To find a crystal with a maximum zone-centre phonon frequency without LO shift of 613 cm⁻¹ (within 20 cm⁻¹) among 9 crystals of three elements, I ran PBE calculations in the unnamed plane-wave code, one candidate after another.

For each candidate, the volume per atom is known from earlier work, and I've listed it below.

```json
[
  {"candidate": "W2MoN3", "structure": "I4/mmm", "volume per atom (Å³)": 10.41},
  {"candidate": "Ni2PdPt", "structure": "Pmmm", "volume per atom (Å³)": 13.34},
  {"candidate": "Mg4As2O9", "structure": "P-3c1", "volume per atom (Å³)": 10.17},
  {"candidate": "Al4CoAg", "structure": "R-3m", "volume per atom (Å³)": 17.05},
  {"candidate": "HgPd3C", "structure": "Pm-3m", "volume per atom (Å³)": 14.78},
  {"candidate": "Y2Si2O7", "structure": "C2/m", "volume per atom (Å³)": 13.33},
  {"candidate": "Sc3Al2N5", "structure": "Immm", "volume per atom (Å³)": 10.33},
  {"candidate": "Ge2SnC", "structure": "P-6m2", "volume per atom (Å³)": 20.10},
  {"candidate": "AlGa4P5", "structure": "I-4m2", "volume per atom (Å³)": 20.87}
]
```

For crystals of three elements, previous results suggest that where the volume per atom is larger, the maximum zone-centre phonon frequency without LO shift is mostly lower. I let that guide the search. For Ni2PdPt, the first candidate, the maximum zone-centre phonon frequency without LO shift came out as 235 cm⁻¹. Since the result is below the target, I picked Mg4As2O9, whose volume per atom is smaller, at 10.17 Å³. It came out at 720 cm⁻¹. Fitting a straight line to the last two results gives a volume per atom of 10.87 Å³ or so for the target. Among the rest, W2MoN3 is closest at 10.41 Å³, and its value came to 621 cm⁻¹. This crystal fits the target, so no further candidates needed checking.